## A prescribed density for GaSe (I4/mcm) and the strain along [110] under uniaxial stress required to reach it

The aim is to find the strain along [110] under uniaxial stress that brings the density of GaSe (I4/mcm) to 5.287 g/cm³, within 0.007 g/cm³. This is done by a sequence of calculations with r2SCAN in GPAW. The settings open to calculation are restricted to -2.4, -1.2, 0, +1.2 and +2.4 %.

A value of 5.236 g/cm³ results from the first run, at 0 %. Because the current result is too low and stretching a crystal usually lowers its density, the search proceeds to -2.4 %. The value found there is 5.310 g/cm³. A linear estimate from the last two runs places the target at about -1.7 %. The run is therefore made at -1.2 %, the nearest available setting, and yields 5.274 g/cm³. Although the results for the neighbouring settings -2.4 % and -1.2 % lie on either side of the target of 5.287 g/cm³, both fall outside the tolerance. The best available result is therefore that for -1.2 %, namely 5.274 g/cm³. If the result is assumed to vary linearly between -2.4 % and -1.2 %, the target corresponds to about -1.6 %.

A summary of every run described so far is provided below, with the runs listed in the order in which they were made.

| strain (%) | density (g/cm³) |
|---|---|
| 0 | 5.236 |
| -2.4 | 5.310 |
| -1.2 | 5.274 |